The question is at which strain along [001] under uniaxial stress the mean nearest-neighbour distance of Mg2GeSnN4 (Pc) reaches 1.948 Å, to within 0.001 Å. We answer it by calculation with PET-MAD-S 1.6 in UPET. The calculations are limited to a fixed set of settings, namely -2, -1, 0, +1 and +2 %, and no values in between are available.

We begin at 0 % and obtain 1.941 Å.

The value so far is too low. Since stretching a crystal usually moves its atoms apart, the next setting should lie on the side this indicates, and so we take +2 %, which gives 1.948 Å.

The result is close enough to the target of 1.948 Å, and no further runs are needed.